Among 14 crystals of three elements, we look for one whose Debye temperature lies within 20.0 K of 376.0 K. The calculations use SevenNet 0.13.0 at the SevenNet-0 level, one candidate at a time.

Values of mean nearest-neighbour distance from earlier calculations are available for all candidates:

```
candidate,structure,mean nearest-neighbour distance (Å)
InBN2,P-4m2,1.80
CaCu2Se2,P-3m1,2.57
Pd4SeS7,R3,2.26
ZnGeN2,R3m,1.89
MgGeN2,R-3m,2.11
Hf5NbN6,C2/m,2.23
SnSiO4,P-3m1,1.74
CoNiW2,Pmmm,2.63
PdPtSi,half-Heusler,2.48
Mg3ZnSe4,Pm-3m,2.74
Mg6TeSe5,P3m1,2.61
Co4Rh3Ru5,C2,2.57
TiTaO4,I-4m2,2.00
ScAl3O6,R32,1.92
```

The search draws on a trend seen in earlier results for crystals of three elements, where a larger mean nearest-neighbour distance mostly comes with a lower Debye temperature.

1. The first candidate is CaCu2Se2, with a calculated Debye temperature of 192.6 K.
2. Too low. The next choice is Hf5NbN6, whose mean nearest-neighbour distance of 2.23 Å is smaller, and it yields 387.2 K.

This is the crystal the search was looking for, so it ends here.